The target is a density of 6.55 g/cm³, within 0.30 g/cm³, among 12 crystals of the CsCl type. The density is obtained for one candidate at a time from revTPSS calculations in VASP 6.6.1.

The table below lists the candidates together with their mean atomic masses, which are already known.

```
candidate  mean atomic mass (u)
MnPt                     125.01
FeNi                      57.27
RuSi                      64.58
TaMo                     138.45
TiRh                      75.39
VRu                       76.01
PtIr                     193.65
CoPt                     127.01
BeCo                      33.97
AlIr                     109.60
TlBi                     206.68
AgSn                     113.29
```

Earlier results for crystals of the CsCl type show that those with a higher mean atomic mass mostly have a higher density. This guides the choice of candidates. A first calculation for TlBi yields 11.58 g/cm³. Since the value is too high, a candidate with a lower mean atomic mass follows, namely TaMo with 138.45 u. The calculation gives 13.97 g/cm³. The result for TaMo does not follow the rule of thumb, as it moved away from the target. The mean atomic mass is therefore not all that matters, and the search is continued. With the value too high, FeNi is chosen next for its lower mean atomic mass of 57.27 u. Its result is 8.56 g/cm³. This is too high, so a crystal with a lower mean atomic mass is taken next: BeCo, whose mean atomic mass is 33.97 u. It gives 6.67 g/cm³. This crystal is the one looked for, and no further candidates need to be examined.